This page follows a search among 10 crystals that contain magnesium for a minimum direct gap of 3.26 eV, within 0.30 eV. Each candidate gets its own DD-RSH-CAM calculation in VASP 6.6.1. A relaxation with HSE06 provides the crystal structures for these calculations. The table lists the mean atomic mass of each candidate, which is already known.

| candidate | mean atomic mass (u) |
|---|---|
| Mg2Cd3S5 (I-4m2) | 55 |
| MgSiAs2 (I-42d) | 51 |
| MgCdS2 (P-4m2) | 50 |
| MgSiO3 (Cmcm) | 20 |
| MgCdTe2 (P-4m2) | 98 |
| MgCdSe2 (P-4m2) | 74 |
| MgSiO3 (R-3) | 20 |
| Mg2Cd3Se5 (I-4m2) | 78 |
| Mg2SiSnAs4 (I-4) | 62 |
| Mg2Cd3Te5 (I-4m2) | 102 |

Among crystals that contain magnesium, a higher mean atomic mass mostly goes with a smaller minimum direct gap, according to earlier results. This guides which candidate we try. Our first calculation, for MgSiO3 (Cmcm), yields 9.04 eV. We need a lower result, so we take MgCdSe2, with a higher mean atomic mass of 74 u. The calculation gives 3.05 eV. This is the crystal we look for, and no further candidates are needed.